Using r2SCAN+rVV10 in VASP, we calculate the minimum direct gap of 13 crystals that contain selenium one by one until we find a minimum direct gap of 0.80 eV within 0.03 eV. Each crystal structure was first relaxed with PBE+D3(BJ), and the calculations started from these geometries.

For each candidate we already have the mean atomic mass, which is shown here.

```json
[
  {"candidate": "Ga3In5Te3Se5 (Cm)", "mean atomic mass (u)": 98},
  {"candidate": "GaIn3Se4 (P3m1)", "mean atomic mass (u)": 91},
  {"candidate": "As2Se3 (C2/m)", "mean atomic mass (u)": 77},
  {"candidate": "SbAsTe2Se (R3m)", "mean atomic mass (u)": 106},
  {"candidate": "Na4SrSe2F2 (P4/mmm)", "mean atomic mass (u)": 42},
  {"candidate": "Bi4Te3Se2S (Pm)", "mean atomic mass (u)": 141},
  {"candidate": "WSeS (P3m1)", "mean atomic mass (u)": 98},
  {"candidate": "In8Te2Se3S3 (P3m1)", "mean atomic mass (u)": 94},
  {"candidate": "ZrSnSe3S (P3m1)", "mean atomic mass (u)": 80},
  {"candidate": "Ga2In2TeSe3 (Pm)", "mean atomic mass (u)": 92},
  {"candidate": "Bi3Sb3Te5Se4 (Cm)", "mean atomic mass (u)": 130},
  {"candidate": "SnSeS (P6_3mc)", "mean atomic mass (u)": 77},
  {"candidate": "Zr3Se2S4 (C2/m)", "mean atomic mass (u)": 62}
]
```

Previous results for crystals that contain selenium indicate that the minimum direct gap is mostly smaller when the mean atomic mass is higher. That helps us choose among the candidates. Starting with In8Te2Se3S3, we find a minimum direct gap of 0.56 eV. As the value falls short of the target, the next candidate is chosen with a lower mean atomic mass. This is As2Se3 (77 u), which yields 0.78 eV. We have found the crystal we were looking for, after two runs.